A series of MACE-MPA-0 calculations with MACE was used to identify the strain along [001] under uniaxial stress at which the volume per atom of Gd2MgGe2 (P4/mbm) comes to 23.174 Å³, within 0.010 Å³. Calculations are available only at the following settings: -0.75, 0, +0.75 and +1.5 %.

The first run, at 0 %, gives 23.243 Å³.

It is known that stretching a crystal usually gives it more volume. As the value so far was too high, the search moved to -0.75 %, where the result was 23.171 Å³.

This lies within the tolerance of the target value, and the search therefore stops here.

The exact target of 23.174 Å³ corresponds, by interpolation between the runs, to about -0.719 %.